Which of 11 crystals that contain oxygen has a minimum direct gap of 2.003 eV, within 0.200 eV? We calculated the minimum direct gap one candidate at a time with LDA in GPAW. The geometries used here come from earlier relaxations with HSE06+D3.

The candidates and their known mean atomic mass are as follows.

```
candidate,structure,mean atomic mass (u)
CaCl2O4,Ccce,25
AsOF,Cc,37
FeC5O5,C2/c,18
TeH2C10O2F4,P-1,19
RuC3Br2O3,C2/m,38
CO2,rutile,15
CO2,Pbcn,15
H2C10SO2F4,P-1,14
H2SeC10O2F4,P-1,16
CO2,Cmce,15
Bi2S2O,P4/nmm,100
```

Earlier results for crystals that contain oxygen show that those with a higher mean atomic mass mostly have a smaller minimum direct gap, which guides the choice among these candidates.

A first calculation for CO2 (Pbcn) yields a minimum direct gap of 6.343 eV.

The result exceeds the target, so the next choice was AsOF, with its higher mean atomic mass of 37 u. It gives 4.153 eV.

Too high, so a higher mean atomic mass was needed next. RuC3Br2O3, with a mean atomic mass of 38 u, yields 2.134 eV.

This lies within the tolerance around the target of 2.003 eV, so this crystal is the one sought, found after three runs.